Minimum direct gap of ZnGeN2 (R3m) as a function of thickness of a film with (11-20) faces

The target is a minimum direct gap of 0.970 eV for ZnGeN2 (R3m), within 0.007 eV. To find the thickness of a film with (11-20) faces that gives it, runs with r2SCAN in GPAW 26.7.0 were made. Only the following settings are available for the runs: 4.8, 6.4, 8 and 9.6 Å.

A first run at 4.8 Å results in 0.989 eV. A value that is too high, from a first run at an extreme setting, leaves settings on one side only. Next in line was 6.4 Å, which gave 0.971 eV. The target of 0.970 eV is met within the tolerance, and no further runs are needed.